This search runs through 9 crystals of space group P4mm one by one. It stops at a phonon-limited resistivity at 300 K of 8 μΩ cm, within 1 μΩ cm. All calculations use PBEsol in the unnamed code.

Each candidate has a Drude plasma energy from earlier calculations. These are listed below.

```
candidate	Drude plasma energy (eV)
TaCuW2	3.88
VWSi3Ge	3.34
NbWSi3Ge	3.66
ZrTaV2Ge2	3.63
TaWSi2Ge2	3.88
Cu2PtRh	5.50
Al3NiIrRu	4.59
TiTaAlRh	3.56
WMoSi2Ge2	2.51
```

Among crystals of space group P4mm, a higher Drude plasma energy mostly goes with a lower phonon-limited resistivity at 300 K. Earlier results show this. The choice of candidate follows it.

1. The first candidate is WMoSi2Ge2. Its phonon-limited resistivity at 300 K comes out at 18 μΩ cm.
2. The result exceeds the target. So the search moves to a higher Drude plasma energy, picking VWSi3Ge (3.34 eV). The result is 18 μΩ cm.
3. Too high. TaCuW2, with a higher Drude plasma energy of 3.88 eV, comes next. It yields 15 μΩ cm.
4. That is too high. The next candidate has a higher Drude plasma energy: Al3NiIrRu, at 4.59 eV. It gives 8 μΩ cm.

The result matches 8 μΩ cm. This crystal is the answer.